For TaNbC (P3m1), we look for the biaxial strain in the (11-20) plane at which the density equals 11.32 g/cm³ within 0.04 g/cm³. Each run uses SevenNet-l3i5 in SevenNet 0.13.0. We can run the calculation only at -3, -1.5, 0, +1.5 and +3 %.

The first run, at 0 %, gives 11.15 g/cm³. The value so far is too low. Since stretching a crystal usually lowers its density, the next run moves to -3 %, which gives 11.51 g/cm³. The last two runs, joined by a straight line, point to roughly -1.4 %. We choose -1.5 %, the nearest available setting, and find 11.33 g/cm³. This meets the target 11.32 g/cm³ within the tolerance and ends the search after three runs.